**A screen of crystals that contain antimony by volume per atom**

Here the question is which of 11 crystals that contain antimony gives a volume per atom of 21.6 Å³. A deviation of 0.7 Å³ is allowed. The volume per atom is calculated candidate by candidate, using rev-vdW-DF2 in VASP 6.6.1.

The mean atomic mass is already available for all candidates. The table gives it.

```
candidate,mean atomic mass (u)
Sb2AsSe2 (C2/m),95.28
AlB3Sb2N2 (P3m1),41.37
InSnSbTe4 (R3m),123.67
B2SbAs (P-4m2),54.58
ScGeSbSe4 (R3m),79.32
W2SbP2 (P6_3/mmc),110.28
Sc3SbTe4Se2 (Pm),92.50
Ge2SbAsS5 (P3m1),55.80
LiSn2SbBr8 (P4mm),83.78
InSb3Te6 (Pm),124.57
SbTeCl (P6_3mc),94.94
```

The choice is guided by earlier results. In crystals that contain antimony, the mean atomic mass and the volume per atom mostly rise together. A higher mean atomic mass points to a larger volume per atom.

The first candidate is Sc3SbTe4Se2. Its volume per atom comes out at 28.2 Å³. Too high. The next candidate needs a lower mean atomic mass. That is ScGeSbSe4, at 79.32 u. Its result is 24.8 Å³. That is too high. So the next crystal should have a lower mean atomic mass. The choice is B2SbAs, with a mean atomic mass of 54.58 u. It gives 16.0 Å³. This lies below the target. A higher mean atomic mass should help. Ge2SbAsS5 is taken next, with a mean atomic mass of 55.80 u. The result is 21.2 Å³. The value lies within the tolerance. The crystal we wanted has been found.